Aim of this series: the biaxial strain in the (001) plane giving MoSnO4 (Cmmm) a density of 6.146 g/cm³ within 0.005 g/cm³, found from runs with MACE-MPA-0 in MACE. The runs were limited to 0, +0.5, +1 and +1.5 %. No other settings were possible.

First run at 0 %: 6.240 g/cm³. So far the result was too high. It is known that stretching a crystal usually lowers its density. On that basis +1 % was chosen next. It gave 6.176 g/cm³. The last two results, joined by a straight line, put the target near +1.47 %. The next run was at +1.5 %, the closest available, and gave 6.144 g/cm³. That met the target within the tolerance. The search was closed after three runs.